### A target band gap among films that contain aluminium

Task: among 13 films that contain aluminium, find one whose band gap is 2.5 eV, within 0.1 eV. Candidates are computed one after another. We use PBE in VASP. Each candidate's mean nearest-neighbour distance was calculated before. The values are listed here.

```
candidate          crystal structure                    film  mean nearest-neighbour distance (Å)
Al2PtIr(110)                  P4/mmm                   8.2 Å                               2.6035
TiAl4(001)                      Immm                  21.1 Å                               2.7784
AlIn4SbP4(010)                    Cm                   4.2 Å                               2.4753
Al2Ga3As4P(11-20)                R3m                   4.0 Å                               2.3914
Al2Ga2AsP3(11-20)                R3m                   5.9 Å                               2.3727
AlCo(10-11)                     R-3m                   7.0 Å                               2.4225
AlAg(001)                   I4_1/amd                   6.3 Å                               2.8571
AlN(10-10)                  wurtzite                   8.1 Å                               1.8303
Mg2Zr9Al(111)                      –  8 Å, Mg at the surface                               3.0023
AlGa2P2N(100)                   Imm2                   3.6 Å                               2.0870
Y2Sc4Al3N9(10-10)                  –   8 Å, Y at the surface                               2.0454
Al3NiCu(11-20)                  P3m1                   4.1 Å                               2.4500
YSc3Al2In3N9(010)                  –  7 Å, Al at the surface                               2.1774
```

Among films that contain aluminium, a larger mean nearest-neighbour distance mostly goes with a smaller band gap. Earlier results show this. We use it to pick the next candidate.

The first candidate is AlAg(001). Its band gap comes out as 0.0 eV. This is too low. So a crystal with a smaller mean nearest-neighbour distance comes next. That is AlN(10-10), with a mean nearest-neighbour distance of 1.8303 Å. It gives 2.5 eV. This crystal is the one we were looking for. The search ends.